I am searching for the biaxial strain in the (001) plane that brings the volume per atom of VSn2Se4S2 (Cm) to 22.587 Å³, within 0.020 Å³. Each run is a PBE+D3(BJ) calculation in VASP. For this, I am restricted to runs at 0, +0.75, +1.5 and +2.25 %.

First setting tried: 0 %. Result: 22.461 Å³.

The current value is too low, and stretching a crystal usually gives it more volume. That points me to +1.5 %, which came out at 22.712 Å³.

By a straight line through the last two results, the target lies at about +0.75 %. I ran the nearest setting, +0.75 %, and got 22.593 Å³.

This is within tolerance, so the search ends after three runs.